The aim is a maximum zone-centre phonon frequency without LO shift of 415.33 cm⁻¹, within 30.00 cm⁻¹, among 13 crystals of three elements. Each candidate gets its own PET-OMAD-S calculation in UPET 0.3.1. For guidance, the table gives the known mean atomic mass of every candidate.

\begin{tabular}{lrr}
\hline
candidate & structure & mean atomic mass (u) \\
\hline
LuYTl6 & P4/mmm & 186 \\
GaIn2Te3 & P-3m1 & 114 \\
LuYAl6 & P4/mmm & 53 \\
LiInO2 & R-3m & 38 \\
GeSnO4 & P-4m2 & 43 \\
Al4AsP3 & P-43m & 34 \\
LaYO3 & P3m1 & 55 \\
TiMo5N6 & C2/m & 51 \\
Ag5AuSn2 & Pmm2 & 122 \\
ZnSe2C2 & Pc & 49 \\
MgPb2S3 & Pmn2\_1 & 89 \\
AlTl5Bi6 & I4/mmm & 192 \\
ScNi2Sn & Heusler & 70 \\
\hline
\end{tabular}

Guiding the choice: in earlier results for crystals of three elements, those with a higher mean atomic mass mostly had a lower maximum zone-centre phonon frequency without LO shift. For AlTl5Bi6, the first candidate, the calculated maximum zone-centre phonon frequency without LO shift is 112.72 cm⁻¹. Since this falls short, a candidate with a lower mean atomic mass is chosen: Ag5AuSn2 (122 u), which returns 154.07 cm⁻¹. Too low. Next is ScNi2Sn, which has a lower mean atomic mass (70 u), giving 246.53 cm⁻¹. Below target, so the next pick is Al4AsP3, whose mean atomic mass, 34 u, is lower. Result: 419.84 cm⁻¹. Found it. This crystal meets the tolerance after four runs.